This entry identifies which of 11 crystals of space group P2_1/c has a maximum zone-centre phonon frequency without LO shift of 716.90 cm⁻¹, within 30.00 cm⁻¹. It calculates the maximum zone-centre phonon frequency without LO shift for one candidate at a time with PBE in VASP.

For every candidate, the mean atomic mass is already known and appears in the table.

| candidate | mean atomic mass (u) |
|---|---|
| HfGeO4 | 53 |
| CdSb4 | 120 |
| BaMgTe4 | 112 |
| RuSb4 | 118 |
| LaAgTeSe | 113 |
| HfSe2 | 112 |
| CaMgTe4 | 96 |
| FeTeS | 72 |
| GeS2O6 | 26 |
| YTaO4 | 56 |
| SrMgTe4 | 104 |

For crystals of space group P2_1/c, earlier results link a higher mean atomic mass to a lower maximum zone-centre phonon frequency without LO shift in most cases. The choice of the next candidate follows this trend.

1. The search starts with GeS2O6, whose maximum zone-centre phonon frequency without LO shift comes out at 934.41 cm⁻¹.
2. Too high. A candidate with a higher mean atomic mass follows, namely YTaO4 at 56 u, and yields 838.74 cm⁻¹.
3. A straight line through the last two results puts the target at a mean atomic mass of about 94 u. Among the remaining candidates, CaMgTe4 comes nearest (96 u) and gives 206.70 cm⁻¹.
4. By a linear estimate, the target corresponds to a mean atomic mass of about 64 u. Of the candidates left, FeTeS with 72 u comes closest and returns 336.38 cm⁻¹.

The search ends without a match. The results so far and the rule that guides the search place the wanted crystal at a mean atomic mass between 56 u and 72 u, but no untried candidate falls in that range. The closest result belongs to YTaO4, at 838.74 cm⁻¹.